The target is a band gap of 1.034 eV, with a tolerance of 0.090 eV. There are 11 crystals that contain magnesium to choose from. We calculate them one at a time, with LDA in FLEUR. The crystal structures were relaxed before these calculations. This was done with another method, r2SCAN.

The mean atomic mass does not need to be calculated. The table below gives it for every candidate.

<table>
<tr><th>candidate</th><th>structure</th><th>mean atomic mass (u)</th></tr>
<tr><td>MgSe</td><td>rock salt</td><td>51.64</td></tr>
<tr><td>Mg2SiGeAs4</td><td>I-4</td><td>56.13</td></tr>
<tr><td>Mg4ZnCdO6</td><td>P-3m1</td><td>30.92</td></tr>
<tr><td>Mg2AgSb</td><td>Heusler</td><td>69.56</td></tr>
<tr><td>BaMg2Sb2</td><td>I4/mmm</td><td>85.89</td></tr>
<tr><td>Mg3CdTeS3</td><td>P3m1</td><td>51.14</td></tr>
<tr><td>Mg2Pd</td><td>antifluorite</td><td>51.68</td></tr>
<tr><td>MgMoN2</td><td>P6_3/mmc</td><td>37.07</td></tr>
<tr><td>MgHg2Te3</td><td>P3m1</td><td>134.71</td></tr>
<tr><td>Mg3P2</td><td>P-3m1</td><td>26.97</td></tr>
<tr><td>MgZnO2</td><td>R-3m</td><td>30.42</td></tr>
</table>

We can use earlier results for crystals that contain magnesium. In these, a higher mean atomic mass usually comes with a smaller band gap. So the mean atomic mass helps us choose.

1. The search starts at Mg3P2. There the band gap is 1.130 eV.
2. This result is too high. So we pick a crystal with a higher mean atomic mass. We choose MgZnO2, whose mean atomic mass is 30.42 u. It gives 2.624 eV.
3. With MgZnO2, we got further from the target. The rule of thumb did not work here. Other things besides the mean atomic mass matter. The search goes on. With the value above the target, the search moved to Mg2AgSb, a crystal with a higher mean atomic mass (69.56 u), which gives 0.000 eV.
4. A straight line through the last two results puts the target at a mean atomic mass of about 54.14 u. Of the remaining candidates, Mg2SiGeAs4 comes nearest (56.13 u), and it gives 0.982 eV.

Here we have found the crystal we were looking for. No more candidates need checking.